I want to know at what biaxial strain in the (001) plane the in-plane stress of KNi2Se2 (I4/mmm) comes to 0.56 GPa, within 0.09 GPa, and I determine this from PET-MAD-S 1.6 calculations run in UPET. For this check, calculations are possible at -2, -1, +1 and +2 % only, and I cannot add intermediate settings.

At +2 % the result is 1.07 GPa. It is known that more stretching needs more tensile stress. The value I have is too high, so I stepped to +1 % on the appropriate side and obtained 0.51 GPa. That is within tolerance, so I stopped there. If I interpolate between the runs, 0.56 GPa itself would fall at about +1.09 %.